## Finding the pressure at which TiGeO4 (Cmmm) reaches a target minimum direct gap

We want the pressure at which TiGeO4 (Cmmm) has a minimum direct gap of 3.24 eV. A tolerance of 0.01 eV is allowed. The runs use GLLB-SC in GPAW 26.7.0. The atomic positions and cells were first relaxed with PBEsol. Only 0, 2.5, 5 and 7.5 GPa can be used as settings.

At 0 GPa, the first run gives 3.18 eV. As the first run was made at an end of the range and fell short, there is just one direction left to explore. Trying 5 GPa gives 3.24 eV. Close enough. The search stops after two runs.